Out of 12 crystals of two elements, one is sought whose band gap equals 2.445 eV within 0.400 eV. The band gap is computed candidate by candidate with evGW0@PBEsol in VASP. The crystal structures were relaxed beforehand with HSE06+D3. The candidates and their known mean atomic masses are listed below.

| candidate | structure | mean atomic mass (u) |
|---|---|---|
| CO2 | Pa-3 | 14.7 |
| CO2 | rutile | 14.7 |
| InBr3 | C2/m | 88.6 |
| HfS2 | CdI2 type | 80.9 |
| SbS2 | C2/m | 62.0 |
| InS | R-3m | 73.4 |
| Se2C | P4_2/mnm | 56.7 |
| HgF | I4/mmm | 109.8 |
| N2O | Pnma | 14.7 |
| Se2C | rutile | 56.7 |
| MgCl2 | R-3m | 31.7 |
| InSe | P6_3/mmc | 96.9 |

Earlier results for crystals of two elements show that the mean atomic mass and the band gap mostly move in opposite directions. This trend guides the choice of candidates.

1. The calculation begins with Se2C (P4_2/mnm) and yields 4.880 eV.
2. The result is above the target. Moving to a higher mean atomic mass leads to HfS2, whose mean atomic mass is 80.9 u. The calculation gives 2.292 eV.

This is the crystal that was looked for. No further candidate needs to be examined.